For K2Te (antifluorite), the strain along [001] under uniaxial stress is varied until the volume per atom comes to 45.90 Å³, within 0.03 Å³. The calculations use r2SCAN in VASP. Only the settings -1, 0, +1 and +2 % are available for runs.

A first calculation at 0 % yields 45.71 Å³. The result so far is too low, and stretching a crystal usually gives it more volume. This points to +2 %. Result: 46.10 Å³. From the last two runs, a linear estimate gives roughly +1.0 %. The closest setting that can be used is +1 %. It yields 45.90 Å³. That meets the target of 45.90 Å³. Search complete.